# Target Fermi velocity: a search among crystals of two elements

Which of these 8 crystals of two elements has a Fermi velocity of 9.3 ×10⁵ m/s, to within 0.2 ×10⁵ m/s? We find out by calculating candidates one after another with LDA (VWN)+SOC in FLEUR. We did not relax the structures in this step. That had already been done with r2SCAN.

The mean atomic mass of each candidate is already known and is listed below.

| candidate | structure | mean atomic mass (u) |
|---|---|---|
| Al2Cu | Immm | 39 |
| TaC | rock salt | 96 |
| Al2Pt | I4/mmm | 83 |
| ZrC | rock salt | 52 |
| BaSi2 | CdI2 type | 64 |
| TiC | rock salt | 30 |
| NbC | rock salt | 52 |
| TiAl2 | Immm | 34 |

Earlier work on crystals of two elements gives a useful rule of thumb: higher mean atomic mass, mostly higher Fermi velocity. That is what steers the next pick.

Our first run is on BaSi2, which gives 5.5 ×10⁵ m/s. The result is below target, so a higher mean atomic mass is called for. TaC has 96 u and comes out at 9.2 ×10⁵ m/s. The search is done, since this crystal is the match. Total: two runs.